### Pressure required for a given density of AuSn (NiAs type)

At what pressure does the density of AuSn (NiAs type) equal 12.03 g/cm³ to within 0.04 g/cm³? This is determined by PBE+D3(BJ) calculations in CP2K 2026.2. The set of permitted settings is restricted to 0, 2, 4 and 6 GPa.

The first run, at 4 GPa, gives 11.83 g/cm³.

The setting 6 GPa is chosen next, since the value so far is too low and pressure raises the density. The calculation at 6 GPa gives 12.05 g/cm³.

With this result the target of 12.03 g/cm³ is reached within the tolerance, and the search stops.